The biaxial strain in the (001) plane at which the volume per atom of La2Si2O7 (P2_1/m) reaches 14.787 Å³, within 0.010 Å³, was determined by calculations with PBEsol in the unnamed code. No runs can be made at settings other than 0, +0.5, +1 and +1.5 %.

At 0 %, the first run gave 14.619 Å³. It is known that stretching a crystal usually gives it more volume. With the current value too low, the search was therefore moved to +1 %, where 14.789 Å³ was found. This agrees with the target of 14.787 Å³ within the tolerance. In total, two runs were made.